Target: a band gap of 1.58 eV, within 0.09 eV, among 9 crystals of four elements. Each candidate is calculated in turn with AM05 in Quantum ESPRESSO 7.5. Prior to these calculations, all structures had been relaxed with LDA.

Each candidate's mean atomic mass is known from the start. The values are as follows.

```
candidate,structure,mean atomic mass (u)
ScZnAlO4,R3m,29
KNaH4N2,Pm,12
YSc2In2N5,R3m,48
MnFeCo3Pt3,Pmmm,109
AlGa4As3P2,R3m,59
Sr2TaSnO6,P4/mmm,57
Zr2TiSiO8,Pmm2,32
In3SbAsP,Imm2,95
Hf2TiNbO8,Pmmm,52
```

Previous results for crystals of four elements indicate that a higher mean atomic mass mostly comes with a smaller band gap. Candidates were chosen with this in mind.

1. First candidate: Zr2TiSiO8. Result: 2.33 eV.
2. Too high. Next comes Hf2TiNbO8, whose mean atomic mass is higher (52 u). Result: 0.00 eV.
3. To bring the result up, YSc2In2N5 is calculated next, with a lower mean atomic mass of 48 u. It gives 0.65 eV.

Between 32 u and 48 u is where the mean atomic mass of the wanted crystal is expected to lie, according to the results obtained and the rule followed. No untried candidate is found there, so the search is ended without a match. Of the crystals computed, Zr2TiSiO8 came closest, at 2.33 eV. In total, three runs were made.